The question is at which pressure the maximum atomic spin moment of MnPSe3 (R-3) reaches 4.424 μB, within 0.006 μB. Calculations with HSE06 in VASP provide the answer. Before the calculations, the structures were relaxed with rev-vdW-DF2. Calculations are available only at 0, 2, 4 and 8 GPa, so the search is confined to these settings.

The value obtained at 0 GPa, the starting point, is 4.452 μB.
With the first run placed at one end of the range of settings and its result too high, the remaining candidates all lay on one side, and the following run, at 2 GPa, gave 4.426 μB.
That result falls within the tolerance, which brought the search to an end.